Which of 16 crystals of space group P-3m1 has an effective hole mass of 2.470 mₑ, within 0.050 mₑ? Candidates were calculated one after another with GLLB-SC in GPAW 26.7.0. Each structure had been relaxed with PBEsol before the present calculations.

Values of the minimum direct gap from earlier calculations are available for all candidates and are collected in the table below.

```
candidate,minimum direct gap (eV)
SrZn2P2,1.51
Ca2PbF6,7.80
BaZn2P2,1.32
ScAgSe2,2.10
CaCd2P2,1.92
Ca3P2,3.06
CaZn2P2,1.67
Pb2SeS,2.17
Sc2GaN3,3.43
BaMg2Bi2,1.57
CaMg2Sb2,2.45
BaMg2Sb2,2.58
MgAl2C2,4.39
GaIn2N3,1.24
BaCa2S3,4.54
NaAgCl2,3.46
```

The choice of the next candidate was based on earlier results for crystals of space group P-3m1, in which a larger minimum direct gap mostly accompanies a larger effective hole mass.

The first candidate, MgAl2C2, gives an effective hole mass of 0.653 mₑ.

Next, Ca2PbF6 was chosen for its larger minimum direct gap of 7.80 eV, since the previous value was too low. It yields 2.455 mₑ.

No other candidates were needed, because this crystal meets the target of 2.470 mₑ within the tolerance.